Take MgGeO2 (P4mm). We change its pressure until the density is 3.953 g/cm³, within 0.030 g/cm³. The calculations are rev-vdW-DF2, done in VASP 6.6.1. There are runs at 0, 1.5, 3 and 6 GPa. Those are the only settings we can use.

Start with 0 GPa. The value comes out at 3.712 g/cm³.

Right now we are too low. From physics, pressure raises the density. So the next run should use 1.5 GPa. That run gives 3.934 g/cm³. That result falls inside the tolerance. The search ends here, with two runs in total.